This example asks at which biaxial strain in the (001) plane the mean nearest-neighbour distance of CaTiO3 (I4/mcm) equals 2.0510 Å, to within 0.0010 Å. We answer it by calculations in VASP with PBE. Calculations are available only at the following settings: -2.4, -1.2, 0, +1.2 and +2.4 %.

Our starting point is 0 %, which gives 2.0590 Å. The value so far is too high. Since stretching a crystal usually moves its atoms apart, the next setting should lie on the side this indicates, so we try -2.4 %. It gives 2.0410 Å. From a straight line through the two most recent results, the target lies at about -1.1 %. So the next run is at -1.2 %, the nearest available setting. It gives 2.0504 Å. This lies close enough to the target, and we stop here.